Suppose we need a crystal with an elastic constant C12 of 25.3 GPa, within 3.0 GPa, and we have 10 crystals that contain tin to choose from. The elastic constant C12 is calculated with PBEsol in GPAW, one candidate at a time. The table below lists the mean nearest-neighbour distance of all candidates, taken from calculations done earlier.

```
candidate          structure  mean nearest-neighbour distance (Å)
Zn2Sn           antifluorite                                 2.73
Cs2HgSnTe4             I-42m                                 3.03
GeSn2Te2S               P3m1                                 2.88
BaSnO3      cubic perovskite                                 2.23
Si2Ge3Sn               I-4m2                                 2.46
SnPb3Te3Se            P4/mmm                                 3.10
SnSiO3      cubic perovskite                                 1.99
MgZnSn          half-Heusler                                 2.75
Ir3Sn2S2                R-3m                                 2.45
ScAuSn          half-Heusler                                 2.78
```

A helpful pattern comes from earlier results for crystals that contain tin: when the mean nearest-neighbour distance is larger, the elastic constant C12 is mostly lower. We use this to decide where to look.

Our first choice is Zn2Sn. Its elastic constant C12 turns out to be 58.6 GPa. To bring the value down toward the target, we pick a crystal with a larger mean nearest-neighbour distance, namely Cs2HgSnTe4 with 3.03 Å. It yields 10.5 GPa. From a linear estimate based on the last two results, the target lies at a mean nearest-neighbour distance of about 2.94 Å. Among those left, GeSn2Te2S is nearest (2.88 Å) and gives 25.6 GPa. So this is the crystal we were looking for, with a result close enough to 25.3 GPa. The search took three runs.